We asked at which biaxial strain in the (0001) plane the strain normal to the plane of SiC (P6_3mc) reaches −0.16 %, to within 0.03 %, and answered this with PBE calculations in GPAW. The setting can take only the values -1.6, -0.8, +0.8 and +1.6 %, and no other values were available for the calculations.

At −0.8 %, the first calculation yields 0.17 %. Our value is too high. We know that a crystal that is stretched in a plane usually gets thinner across it, so the next setting to try is +1.6 %, and it yields −0.31 %. The linear estimate based on the last two runs is about +0.85 %. At +0.8 %, the nearest setting available, the result is −0.16 %. This is within the tolerance, so the search is complete.